Searching crystals that contain cadmium for a chosen formation energy

Among 10 crystals that contain cadmium, which has a formation energy of -1.864 eV/atom? We accept a deviation of 0.050 eV/atom. The formation energy comes from r2SCAN+D3(BJ) calculations in the unnamed plane-wave code, one candidate at a time. The table gives the known mean atomic mass of each candidate.

```
candidate,structure,mean atomic mass (u)
MgZnCdO3,Cm,42
ZnGaIn3CdO8,R3m,51
Cd3TeS2,I-4m2,88
LiCdAuSn,F-43m,109
ZnCdCl4,C2/m,53
MgCdCl4,C2/m,46
CdSe,P3_221,96
CdSn5O6,Pmm2,67
MgCdH4O4,C2/m,20
GaCdCuS3,Cc,57
```

A guide for crystals that contain cadmium: when the mean atomic mass is higher, the formation energy is mostly higher. Earlier results show this.

The first candidate is LiCdAuSn. Its formation energy comes out as -0.273 eV/atom. The result exceeds the target, so a lower mean atomic mass is needed. MgZnCdO3 has 42 u and gives -1.872 eV/atom. So this crystal is the one. The search took two runs.